# Ge (P6_3/mmc) and biaxial strain in the (0001) plane: a step-by-step search for a wanted density

Our question is at what biaxial strain in the (0001) plane the density of Ge (P6_3/mmc) reaches 5.718 g/cm³, allowing a tolerance of 0.020 g/cm³. To answer it, we run calculations with Tersoff in LAMMPS 22 Jul 2025. Only -4.5, -3, -1.5 and 0 % are available as settings for the runs, and any answer must be chosen from among them.

At -3 %, the starting point of the search, the result is 5.593 g/cm³. With a value that is too low, we can use what physics tells us to pick the next setting. In this case stretching a crystal usually lowers its density, which points toward -4.5 %, and that setting gives 5.726 g/cm³. The result lies within the tolerance, which means the search is finished. Reaching 5.718 g/cm³ took two runs. Between the runs, the value would pass through exactly 5.718 g/cm³ at about -4.41 %, according to interpolation.